Strain along [001] under uniaxial stress as a handle on the volume per atom of CdO (rock salt)

At which strain along [001] under uniaxial stress does the volume per atom of CdO (rock salt) come to 13.220 Å³, within 0.006 Å³? Calculations with r2SCAN in VASP answer this. The settings that can be run are 0, +0.75, +1.5 and +2.25 %, and nothing in between.

A first calculation at 0 % yields 13.178 Å³. So far the result is too low, and it is known that stretching a crystal usually gives it more volume. The search therefore continues with +1.5 % and obtains 13.253 Å³.

Drawing a straight line through the last two results gives an estimate of about +0.84 %. We run at +0.75 %, the nearest available setting, and get 13.216 Å³. With 13.216 Å³ at +0.75 %, the search is finished after three runs.

To summarise, the next table shows all of these runs in the order they were performed.

| strain (%) | volume per atom (Å³) |
|---|---|
| 0 | 13.178 |
| 1.5 | 13.253 |
| 0.75 | 13.216 |